Selecting a crystal by its bulk modulus from among crystals of space group P4mm that contain tungsten

Which of the 9 crystals of space group P4mm that contain tungsten reaches a bulk modulus of 163 GPa, within 6 GPa? The candidates are calculated in turn with PET-OMat-S, using UPET. Earlier calculations give the formation energy for each candidate, as shown below.

| candidate | formation energy (eV/atom) |
|---|---|
| NbCr2WN2 | -0.432 |
| NbCrW2P2 | -0.260 |
| NbW2Mo | -0.060 |
| VWSi3Ge | -0.281 |
| NbCrW2As2 | -0.031 |
| Cr2WMoN2 | -0.243 |
| Nb2CrWN2 | -0.683 |
| TaNbW2CN3 | -0.448 |
| TiTaAlW | -0.229 |

The choice is guided by earlier results for crystals of space group P4mm that contain tungsten, which show that those with a higher formation energy mostly have a lower bulk modulus.

Starting with VWSi3Ge, the bulk modulus is found to be 179 GPa.

Too high. We move to a higher formation energy and take TiTaAlW, whose formation energy is -0.229 eV/atom. The result is 166 GPa.

With this value the target of 163 GPa is met within the tolerance, and this crystal is taken as the one sought.